The density of states near the Fermi level of Ni3PtGe4 (P4/mmm) versus the pressure, and where it meets the target

At what pressure does Ni3PtGe4 (P4/mmm) get a density of states near the Fermi level of 0.464 states/eV per atom, within 0.005 states/eV per atom? Calculations with PBEsol in Quantum ESPRESSO answer that. The available runs are at 0, 5, 10 and 15 GPa, and computing at any other setting was not possible.

I began at 0 GPa and got 0.531 states/eV per atom. With the first run at the end of the range already too high, the search could only move one way. Running 10 GPa gave 0.473 states/eV per atom.

Still short of the target after a step the right way, so the run goes on to 15 GPa. It gives 0.449 states/eV per atom. Since 10 GPa and 15 GPa are adjacent settings and their results straddle 0.464 states/eV per atom without either landing within tolerance, there is nothing more to try. The nearest is 10 GPa, giving 0.473 states/eV per atom. Drawing a straight line between the two gives about 11.9 GPa.

For reference, this table lists every run from the steps above, in order.

```
pressure (GPa),DOS within 0.2 eV of the Fermi level (states/eV per atom)
0,0.531
10,0.473
15,0.449
```